There are 16 crystals with the cubic Laves structure to choose from. We look for one with a density of 7.7 g/cm³, within 0.4 g/cm³. The density is calculated with PET-OMat-S in UPET 0.3.1, one candidate at a time.

The table below lists the candidates with their known mean atomic mass.

```
candidate	mean atomic mass (u)
Co2W	100.57
HfAl2	77.48
NbMo2	94.94
YZn2	73.22
LaZn2	89.89
TaRu2	127.70
Au2Pb	200.38
GdRu2	119.80
ScCo2	54.27
HfMo2	123.46
NaNi2	46.79
KP2	33.68
TiCo2	55.24
TaZn2	103.90
LaMg2	62.51
LuRh2	126.93
```

We know something about crystals with the cubic Laves structure from earlier results. Their mean atomic mass and density mostly rise together. So a candidate with a higher mean atomic mass likely has a higher density.

We start with TaRu2. The result is 13.6 g/cm³. The last result is too high. We therefore try TiCo2, whose mean atomic mass of 55.24 u is lower. This gives 7.5 g/cm³. This is the crystal we were looking for. The search stops here.